**A search over biaxial strain in the (010) plane for the wanted band gap of WSnO5 (Pmn2_1)**

Here is the question. At which biaxial strain in the (010) plane does the band gap of WSnO5 (Pmn2_1) reach 1.355 eV, within 0.010 eV? We answer it with r2SCAN calculations in VASP. The catch is that runs exist for -4.5, -3, -1.5 and 0 % and for nothing in between.

First try: 0 %. That gives 1.142 eV.

At the extreme setting used first, the computed value is too low. The remaining settings lie on a single side, and -3 % is taken next. It gives 1.295 eV.

From a straight line through the last two runs, the target sits at roughly -4.2 %. Running at -4.5 %, the closest option, gives 1.353 eV.

That result falls inside the tolerance. The search ends here, with three runs in total.